Finding the pressure that gives Pd4SiGe (Pmmn) a target lattice parameter a

At which pressure does the lattice parameter a of Pd4SiGe (Pmmn) reach 4.365 Å, within 0.003 Å? I answer this with PBE calculations in CP2K 2026.2. Runs were possible only at 0, 2, 4 and 6 GPa, so the answer is limited to these settings.

I start at 0 GPa, which gives 4.390 Å.

The last result was too high. Since pressure usually shortens the lattice parameters, the target lies toward 2 GPa, and that run gave 4.367 Å.

This result is within the tolerance, which ends the search after two runs.